Task: find the strain along [110] under uniaxial stress at which the minimum direct gap of Ba2HfTiO6 (P4/mmm) reaches 1.86 eV, within 0.01 eV. Each trial is a PBEsol calculation in SIESTA 5.4.2. You may choose from -3, -2, -1 and 0 %, and no other settings are possible.

The first run, at -1 %, gives 1.94 eV.

At this point the result is too high, but one run cannot show the direction. A second run at -2 % yields 1.91 eV.

Next, a linear estimate from the last two runs gives about -3.7 %, so the run is made at -3 %. It gives 1.86 eV.

Since this is within the tolerance, no further runs are needed. In total the search took three runs.